# Search among sheets that contain sulfur for a target ionisation energy

Which of 10 sheets that contain sulfur has an ionisation energy of 7.1 eV, within 0.1 eV? The ionisation energy is calculated with PBE in PySCF, one candidate at a time. Before these calculations, the structures were relaxed with PBE+D3(BJ), which is not the method used here.

Values of band gap from prior calculations are available for all candidates:

```
candidate,form,band gap (eV)
MoS2,4 layers,0.94
WMoS4,2 layers,1.20
In2SeS,2 layers,1.22
PtS2,3 layers,0.58
HfS2,2 layers,1.27
Au2WS4,single layer,1.21
WSeS,4 layers,0.86
Hf3SeS5,single layer,1.20
WS2,"turned 180°, S over W",1.36
SnS2,single layer,1.56
```

Within sheets that contain sulfur, earlier data show that crystals with a larger band gap mostly also have a higher ionisation energy. This is used to direct the search.

1. The calculation for In2SeS, the first candidate, gives an ionisation energy of 5.8 eV.
2. This is too low, so a crystal with a larger band gap is taken next: SnS2, whose band gap is 1.56 eV. It gives 7.1 eV.

The target is met by SnS2, with a value of 7.1 eV.